Using ABINIT with PBEsol, runs at several values of the pressure are made until the mean nearest-neighbour distance of BP (zinc blende) is within 0.0060 Å of 1.9044 Å. Runs are available only at the following settings: 0, 5, 10 and 20 GPa.

A first run at 0 GPa yields 1.9576 Å. So far the result is too high. It is known that pressure usually brings the atoms closer together, which points the search toward 5 GPa. That run gives 1.9393 Å. A linear estimate from the last two runs points to about 14.5 GPa. The run is made at 10 GPa, the nearest available setting, and yields 1.9229 Å. From a straight line through the two latest results, the target should be reached at roughly 15.6 GPa. At 20 GPa, the nearest setting available, the result is 1.8943 Å. The search ends without a match. Settings 10 GPa and 20 GPa are neighbours, and the target of 1.9044 Å falls between their results, yet both miss the tolerance. The nearer one is 20 GPa, which gives 1.8943 Å. Drawing a straight line between the two results puts 1.9044 Å at roughly 16.5 GPa.